At which strain along [111] under uniaxial stress does the transverse strain of ErAuSn (half-Heusler) come to 0.5 %, within 0.1 %? Calculations with CHGNet 0.3.0, run in the chgnet package, are used to settle this. No runs can be made between the listed settings, which are -2, -1, +1 and +2 %.

The initial run is made at -2 % and returns 1.0 %. It is known that a crystal that is stretched in one direction usually shrinks across it. With the value so far too high, the workflow continues on the side this indicates and calculates +1 %, which yields -0.5 %. From the last two points, a linear estimate places the target at roughly -1.0 %. The run at -1 %, the closest setting on offer, returns 0.5 %. The value is close enough to the target, and the workflow ends the search at this point.